The target was a longitudinal speed of sound of 3.71 km/s, within 0.20 km/s, among 9 crystals of space group Pm-3m. Each candidate was calculated separately with PET-OMAD-S in UPET 0.3.1.

The mean nearest-neighbour distance of each candidate was known from earlier calculations and is listed in the table below.

| candidate | mean nearest-neighbour distance (Å) |
|---|---|
| HfNb3CN3 | 2.2120 |
| Ti3TaC4 | 2.1660 |
| Sc4Bi3Sb | 2.9500 |
| Mg3PbSe4 | 2.8362 |
| MgNi3B | 2.0681 |
| Na4H3Cl | 2.5897 |
| ZrTi3C4 | 2.2055 |
| Na8S3O | 2.6223 |
| Y3TlC | 2.6315 |

Earlier results for crystals of space group Pm-3m had shown that those with a larger mean nearest-neighbour distance mostly had a lower longitudinal speed of sound. This guided the choice of candidates.

First, Na8S3O was calculated, giving 5.23 km/s. The result exceeded the target, and Mg3PbSe4, whose mean nearest-neighbour distance was 2.8362 Å, was chosen for its larger mean nearest-neighbour distance. It gave 4.24 km/s. This was too high, so a crystal with a larger mean nearest-neighbour distance came next: Sc4Bi3Sb, with 2.9500 Å. It gave 3.84 km/s. This crystal was the one sought, and no further candidates were examined.